Target: a film height of 6.162 Å for Al2GaInSe6 (single layer), within 0.010 Å. Parameter: biaxial strain in its plane. Method: PBE in GPAW. Calculations are available only at the following settings: 0, +1.2, +2.4 and +3.6 %.

At +2.4 %, the calculated value is 6.127 Å.

This is below the target. Since one run does not show which direction to take, a second run is made at +1.2 %. It gives 6.191 Å.

The target of 6.162 Å falls between the results for +1.2 % and +2.4 %, which are neighbouring settings, but neither result is within the tolerance. No available setting meets the target. The nearest result is 6.191 Å, from +1.2 %. A straight line between the two results gives 6.162 Å at about +1.7 %.